# Matching a set formation energy within crystals of space group P-4m2

To find which of 13 crystals of space group P-4m2 reaches a formation energy of -3.2904 eV/atom within 0.1000 eV/atom, the formation energy is calculated for one candidate after another with MACE-MPA-0+D3(BJ) in MACE 0.3.16. Known values of mean atomic mass for the candidates:

```
candidate      mean atomic mass (u)
Zr3TiO8                          37
Zr2Hf4SiGeO16                    52
AlBiSb2                         120
Cs2Sn2Br3Cl3                     85
LaTaO4                           64
In2AsP                           84
YTaO4                            56
MgZnO2                           30
In2SbP                           96
Al2SbP                           52
Zr3HfO8                          48
Zr3HfSe8                         90
Ga2SbP                           73
```

Trend from earlier results, limited to crystals of space group P-4m2: higher mean atomic mass, mostly higher formation energy. Candidates are picked accordingly.

1. The search starts with AlBiSb2, which gives 0.1482 eV/atom.
2. The result exceeds the target. Next is a crystal with a lower mean atomic mass, YTaO4 (56 u), which gives -3.2722 eV/atom.

This is the crystal that was looked for, after two runs.